The task is to find, among 12 crystals of space group P2, a crystal whose effective hole mass is 0.389 mₑ within 0.040 mₑ. We use r2SCAN in GPAW and calculate one candidate after the other. The table below lists the minimum direct gap for each candidate, taken from earlier calculations.

```
candidate,minimum direct gap (eV)
TiSiGeO6,4.85
LuYTa2O8,4.92
SiGePbO6,2.24
LuYTaNbO8,4.23
AlCuMo2O8,0.71
LaLuTa2O8,4.65
ZnCd5SeS5,1.51
YScTaNbO8,4.39
LuTa2AlO8,4.40
ScTa2AlO8,4.32
Y2TaNbO8,4.28
LuScTa2O8,4.61
```

For crystals of space group P2, a larger minimum direct gap mostly goes with a larger effective hole mass, according to earlier results. This helps us decide which candidate to try.

Starting with LuYTaNbO8, we get an effective hole mass of 1.796 mₑ. That is too high, so the next candidate should have a smaller minimum direct gap: ZnCd5SeS5, with 1.51 eV. It gives 0.361 mₑ. This is within the tolerance, so this crystal is the one we were looking for.